Among 8 crystals of two elements, one with a mean nearest-neighbour distance of 2.7285 Å (tolerance 0.0100 Å) is sought. Candidates are calculated one by one using PET-OMat-S in UPET.

The mean atomic mass is already known for all candidates and is listed as follows.

<table>
<tr><th>candidate</th><th>mean atomic mass (u)</th></tr>
<tr><td>Fe3Ni2 (I4/mmm)</td><td>57.0</td></tr>
<tr><td>CrPd3 (R-3m)</td><td>92.8</td></tr>
<tr><td>Hf3Ti (Imm2)</td><td>145.8</td></tr>
<tr><td>Al3Pt5 (Cmmm)</td><td>132.0</td></tr>
<tr><td>Ge5Sn (I-4m2)</td><td>80.3</td></tr>
<tr><td>Co7Ru (Cmm2)</td><td>64.2</td></tr>
<tr><td>SiPb (zinc blende)</td><td>117.6</td></tr>
<tr><td>TiB (Pnma)</td><td>29.3</td></tr>
</table>

Earlier results for crystals of two elements show that those with a higher mean atomic mass mostly have a larger mean nearest-neighbour distance. This guides the choice of candidates. The search begins with Fe3Ni2, for which the result is 2.4551 Å. This is too low, so a crystal with a higher mean atomic mass is next: CrPd3, with 92.8 u. It gives 2.6454 Å. Fitting a straight line to the last two results gives a mean atomic mass near 108.4 u. SiPb, with 117.6 u, is closest among those left and returns 2.7277 Å. This is the crystal that was looked for, and the search ends.